Finding the share of Ga replaced by B that gives ScAlGa2N4 (P3m1) a target mean nearest-neighbour distance

We look for the share of Ga replaced by B at which ScAlGa2N4 (P3m1) has a mean nearest-neighbour distance of 1.953 Å, within 0.010 Å, using MACE-MPA-0 calculations in MACE 0.3.16. Calculations are available only at the following settings: 0, 16.7, 66.7, 83.3 and 100 %.

The first run, at 83.3 %, gives 1.698 Å.

Since the result is too low and one run cannot tell the direction, a second run follows at 16.7 %. It gives 1.884 Å.

Continuing in the same direction, the run at 0 % yields 1.960 Å.

With this value inside the tolerance, no further runs are needed.

Each run mentioned so far appears in the table below, listed in the order of calculation.

| share replaced (%) | mean nearest-neighbour distance (Å) |
|---|---|
| 83.3 | 1.698 |
| 16.7 | 1.884 |
| 0 | 1.960 |